We want the biaxial strain in the (100) plane at which AlNiCu (I4mm) has an energy above the undeformed crystal of 1.77 meV/atom, to within 0.10 meV/atom. To find it we run PBE in SIESTA 5.4.2 at several settings. Calculations can be done at -2, -1, +1 and +2 %, and at no other setting.

Starting point: -1 %, which gives -0.19 meV/atom. Below target. To learn which way the value moves, we run at -2 % as well and obtain -0.27 meV/atom. Since the last step took us further off, the next setting is +1 %, on the opposite side. It yields 0.23 meV/atom. The value moved toward the target but did not reach it, so we push on to +2 %. The result is 1.75 meV/atom. The result lies within the tolerance, and we stop the search at this point.